### Search over strain along [0001] under uniaxial stress for a target density in WMoSe4 (P-6m2)

The task for WMoSe4 (P-6m2) is to find the strain along [0001] under uniaxial stress that brings its density to 8.578 g/cm³, within 0.009 g/cm³, using GFN1-xTB calculations in tblite 0.8.0. Available settings for the runs: -2.25, -1.5, -0.75 and 0 %, and no others.

Starting point 0 % yields 8.520 g/cm³.

Because stretching a crystal usually lowers its density, a value that is too low means stepping toward -1.5 %. Result: 8.634 g/cm³.

The target should fall at about -0.76 %, going by a straight line through the last two runs. -0.75 % is the nearest available choice and gives 8.579 g/cm³.

Close enough to 8.578 g/cm³. Done after three runs.